Sifting through crystals of space group Cmmm in pursuit of a given transverse speed of sound

Here the search runs over 15 crystals of space group Cmmm: the aim is a transverse speed of sound of 3.8 km/s, within 0.1 km/s, and each candidate is calculated on its own with PBEsol in VASP.

Earlier calculations already give the mean nearest-neighbour distance of each candidate, as the table below shows.

```
candidate,mean nearest-neighbour distance (Å)
LaYRu4Si4,2.53
NbW3,2.73
Al3PtRu2,2.56
TiRu2,2.63
KTaO3,2.13
Sn,3.02
Rb2Ca2BrCl5,2.86
In3Ni2Cu,2.60
TiAl2,2.71
AlW,2.68
Ti2AlGa,2.77
VWSi4,2.57
Al3Ag,2.83
BaSrAl8,2.81
YAlIn2N4,2.20
```

Looking at earlier results for crystals of space group Cmmm, a larger mean nearest-neighbour distance generally comes with a lower transverse speed of sound. This trend, limited to crystals of space group Cmmm, shapes the search. The search opens with TiRu2, and the result is 2.8 km/s. The result falls short, pointing to a crystal with a smaller mean nearest-neighbour distance. We take LaYRu4Si4, at 2.53 Å, and obtain 3.3 km/s. The last result is too low. Going to a smaller mean nearest-neighbour distance means YAlIn2N4, with 2.20 Å, and its result is 3.8 km/s. This is the crystal being sought, so the search ends here.